The biaxial strain in the (110) plane needed for a given volume per atom of WMoO6 (P4/nmm)

This section finds the biaxial strain in the (110) plane at which the volume per atom of WMoO6 (P4/nmm) comes to 14.386 Å³, within 0.020 Å³, using calculations with PBE in SIESTA 5.4.2. Calculations are available only at -0.5, 0, +0.5 and +1 %.

The first run, at +1 %, gives 14.636 Å³.
So far the value is too high. It is known that stretching a crystal usually gives it more volume, and this points to 0 % as the next setting. The calculation there gives 14.380 Å³.
The target is reached within the tolerance, and the search finishes here.